How the biaxial strain in the (0001) plane changes the density of Bi3Sb5 (R3m)

Which biaxial strain in the (0001) plane gives Bi3Sb5 (R3m) a density of 8.112 g/cm³? We accept any result within 0.004 g/cm³. To find out, we run MACE-MPA-0+D3(BJ) calculations in MACE. Keep in mind that only a few settings are available. They are -1.5, -0.75, 0, +0.75 and +1.5 %.

Our starting point is 0 %. There the calculation gives 8.055 g/cm³.

The current value is too low. Here the physics helps, since stretching a crystal usually lowers its density. The next setting is therefore -0.75 %. It gives 8.081 g/cm³.

From the last two runs, a linear estimate gives about -1.64 %. The nearest available setting is -1.5 %. It yields 8.111 g/cm³.

This value lies within the tolerance. The search ends after three runs.